The question addressed was which of 11 crystals of three elements attains a maximum zone-centre phonon frequency without LO shift of 433.6 cm⁻¹, within 20.0 cm⁻¹. The maximum zone-centre phonon frequency without LO shift was calculated successively for single candidates, using PET-OMat-S with UPET 0.3.1. From earlier calculations, the following values of mean nearest-neighbour distance are available for the candidates.

```
candidate  structure  mean nearest-neighbour distance (Å)
HfV3O8          Pmmm                               1.9562
Ti3InC         Pm-3m                               2.2991
TaV2Ge6         C222                               2.6075
Ga2InSb3       I-4m2                               2.7331
Co3PdSi4          Pm                               2.3003
Ti3InN4        Pm-3m                               2.1905
Ni2HgSn         P6mm                               2.6292
CoNi2Pd          R3m                               2.4981
Zr5SnN8        F-43m                               2.1440
Si2Ge3Sn3       P3m1                               2.5590
TiTaAl2       I4/mmm                               2.8364
```

The selection is guided by earlier results for crystals of three elements, in which a larger mean nearest-neighbour distance mostly went with a lower maximum zone-centre phonon frequency without LO shift.

The first candidate was Zr5SnN8, for which a maximum zone-centre phonon frequency without LO shift of 736.7 cm⁻¹ was obtained. Since the last result was too high, a candidate with a larger mean nearest-neighbour distance was taken. For CoNi2Pd (2.4981 Å), 278.6 cm⁻¹ was obtained. A linear estimate from the last two results indicated a mean nearest-neighbour distance of about 2.3783 Å. The nearest remaining candidate, Co3PdSi4 (2.3003 Å), yielded 436.9 cm⁻¹. The target of 433.6 cm⁻¹ is thus met within the tolerance, and the search is concluded after three runs.